Strain along [0001] under uniaxial stress as a route to a target mean nearest-neighbour distance in Mg6ZnS7 (R-3m)

At which strain along [0001] under uniaxial stress does the mean nearest-neighbour distance of Mg6ZnS7 (R-3m) reach 2.5553 Å, within 0.0009 Å? Calculations with PET-OMat-S+D3(BJ) in UPET answer this. Runs can only be done at -2, -1, 0, +1 and +2 %.

The first setting is 0 %, and it gives 2.5639 Å. The current result is too high, and stretching a crystal usually moves its atoms apart. The search therefore continues with −2 %, which gives 2.5555 Å. That lies within the tolerance around the target of 2.5553 Å. The search stops here.